Task: determine the strain along [110] under uniaxial stress for which the uniaxial stress of KNaNiF4 (I4mm) equals 1.3 GPa to within 0.1 GPa, using PET-OMat-S+D3(BJ) calculations in UPET 0.3.1. The runs are restricted to -2, -1, +1 and +2 %, and no other settings are available.

Run 1 at -2 %: -1.3 GPa. The current result is too low. Given that more stretching needs more tensile stress, -1 % is the sensible next choice, and it yields -0.6 GPa. A straight line through the last two runs reaches the target at about +1.7 %. The nearest available setting is +2 %, which gives 1.3 GPa. This falls within the tolerance, which ends the search.